### Search of films with (0001) faces that contain oxygen for a set value of electron affinity

An electron affinity of 3.789 eV, to within 0.100 eV, is sought among 13 films with (0001) faces that contain oxygen. Each candidate in turn is calculated with PBE0@PBE in GPAW. The geometries were taken from an earlier relaxation with PBEsol. Values of the band gap for all candidates, obtained in earlier calculations, are collected in the table below.

| candidate | crystal structure | film | band gap (eV) |
|---|---|---|---|
| GaInO3(0001) | R-3 | 4.7 Å | 3.7 |
| GeO2(0001) | P3_121 | 9.5 Å | 6.2 |
| CO2(0001) | P3_121 | 6.1 Å | 8.1 |
| AlGaO3(0001) | R-3 | 8.8 Å | 6.3 |
| Ga2O3(0001) | R-3c | 6.7 Å | 5.7 |
| Rh2O3(0001) | R-3c | 9.2 Å | 2.4 |
| SiO2(0001) | P3_221 | 5.5 Å | 6.2 |
| In2O3(0001) | R-3c | 9.7 Å | 3.5 |
| MgGeO3(0001) | R-3 | 9.2 Å | 6.3 |
| Y2O3(0001) | R-3c | 10.0 Å | 4.5 |
| Al2O3(0001) | R-3c | 13.0 Å | 7.3 |
| SnO2(0001) | P3_121 | 10.4 Å | 4.1 |
| Al3GaO6(0001) | – | 9 Å, Ga at the surface | 6.5 |

Previous work on films with (0001) faces that contain oxygen shows that a larger band gap usually goes with a smaller electron affinity. Within films with (0001) faces that contain oxygen, this serves as a guide when choosing which candidate to calculate.

The first calculation, for SnO2(0001), yields 5.014 eV.

Since the result exceeds the target, GeO2(0001) is chosen next for its larger band gap of 6.2 eV. Its value is 3.800 eV.

Being within the tolerance, this crystal satisfies the search, and no further candidates are examined.